The candidates are 9 crystals that contain tantalum, and the target is a Debye temperature of 527 K, within 8 K. Calculations with SevenNet-l3i5 in SevenNet treat them one at a time. The table below lists the volume per atom of every candidate, taken from earlier calculations.

```
candidate    structure  volume per atom (Å³)
Ta2MnFe         P4/mmm                14.052
ScTaO4            Cmmm                12.203
TaV3B4             P-1                 9.739
TaRuPb2O6        Fm-3m                13.212
Lu3TaO7           Cmmm                13.015
Ti2TaNbAl12       Pmmm                15.964
TaNbC2            C2/m                11.343
TiTa2Co9         P-3m1                11.994
NaLiTa2O6         Cmmm                11.959
```

For crystals that contain tantalum, earlier results link a larger volume per atom with a lower Debye temperature in most cases, which indicates where to look next.

NaLiTa2O6 comes first and gives 553 K. With the result above the target, the search moves to a larger volume per atom and takes ScTaO4 (12.203 Å³), which gives 528 K. With this result the crystal sought is found, and no further candidates are examined.